Among 14 crystals that contain nitrogen, the aim is one with a Young's modulus of 221.62 GPa, give or take 10.00 GPa. The Young's modulus is calculated with MACE-MPA-0 in MACE for one candidate after another.

As a starting point, here is the volume per atom of each candidate from earlier calculations.

| candidate | volume per atom (Å³) |
|---|---|
| Sc2GaInN4 (I4/mmm) | 11.5 |
| Hf2W3N5 (I4/mmm) | 11.1 |
| Ti2Nb2VN5 (R3m) | 9.9 |
| Zr3HfC2N2 (Pmm2) | 12.5 |
| ZrNbCN (P4/mmm) | 11.8 |
| Sr4CoCuN4 (C2/m) | 18.2 |
| TiNbVN3 (C2/m) | 9.7 |
| TiVCN (P4mm) | 9.4 |
| Zr2Hf3N5 (I4/mmm) | 11.9 |
| ZrVN (Pmn2_1) | 13.2 |
| LaZrN2 (R-3m) | 14.7 |
| ThN (rock salt) | 17.4 |
| Al2InP2N (Pm) | 18.4 |
| Hf3TiCN3 (I4mm) | 11.3 |

A useful pattern holds for crystals that contain nitrogen in earlier results: a larger volume per atom mostly comes with a lower Young's modulus.

To begin, Zr3HfC2N2 is calculated. Its Young's modulus is 424.20 GPa. Too high, then. Next is Sr4CoCuN4, whose volume per atom of 18.2 Å³ is larger, and it yields 76.17 GPa. To bring the value up, a crystal with a smaller volume per atom is chosen: LaZrN2, at 14.7 Å³. It gives 283.65 GPa. Since the value is above the target, ThN follows, its volume per atom of 17.4 Å³ being larger. It returns 212.13 GPa. This crystal fits, and the search ends here.